Pressure as a route to a target Young's modulus in Ru (hcp)

This search looks for the pressure at which the Young's modulus of Ru (hcp) equals 559.5 GPa, to within 1.0 GPa. All runs are done with PBEsol in VASP. Only 0, 1.5, 3 and 4.5 GPa are possible as settings for the runs.

A first run at 0 GPa gives 534.8 GPa. The first run used a setting at one end of the range, and its result was too low. Only settings on one side of it remain. The next run uses 1.5 GPa and gives 542.9 GPa. A linear estimate from the last two runs points to about 4.6 GPa. The closest setting on offer is 4.5 GPa. It gives 558.9 GPa. That meets the target within the tolerance, so the search finishes with three runs.